## Control of volume per atom in HfTiVN3 (I4mm) by biaxial strain in the (001) plane

The task is to find the biaxial strain in the (001) plane at which HfTiVN3 (I4mm) has a volume per atom of 10.12 Å³, to within 0.01 Å³. Calculations with MACE-MPA-0, run in MACE, are used for this. Calculations are available only at the following settings: -1, -0.5, 0, +0.5 and +1 %.

At 0 %, the starting point, the result is 10.24 Å³. So far the value is too high. It is known that stretching a crystal usually gives it more volume. The search therefore moves to -0.5 %, with the result 10.18 Å³. A linear estimate gives about -1.00 %. The next run uses the nearest available setting, -1 %, and yields 10.12 Å³. This agrees with the target of 10.12 Å³ to within the tolerance, which ends the search after three runs.